Calculations with PBEsol, run in GPAW 26.7.0, are used here to find which of 13 crystals that contain tin has a density of states near the Fermi level of 0.19 states/eV per atom, within a tolerance of 0.02 states/eV per atom, testing one candidate at a time. For each of the candidates, the volume per atom is known from previous calculations:

```
candidate,structure,volume per atom (Å³)
MnCu2SnS4,I-42m,19.7
Co3GeSnS2,R-3m,14.0
MnWSn,P6_3/mmc,16.4
Ba2ZrSnSe6,P4/mmm,28.8
InAuSn2,P-3m1,25.5
CaSn3,Cu3Au type,25.7
Ge4SnPb3,Pmm2,30.7
Ag2SnTe3,Imm2,32.2
Ag5Sn,R32,17.6
Ge4SnC,P3m1,21.0
TaSnPb2O6,P4/mmm,13.6
La2Cu2SnPb,P-6m2,24.5
Ca2Sn2Te3Se3,Cm,29.5
```

Earlier results for crystals that contain tin show that those with a larger volume per atom mostly have a lower density of states near the Fermi level. This trend guides the choice among the candidates. The first candidate is CaSn3, whose density of states near the Fermi level comes out at 0.30 states/eV per atom. This is too high, so the next candidate should have a larger volume per atom: Ca2Sn2Te3Se3, with 29.5 Å³. It gives 0.20 states/eV per atom. The value now falls within the accepted range around the target, so this is the crystal the search was after.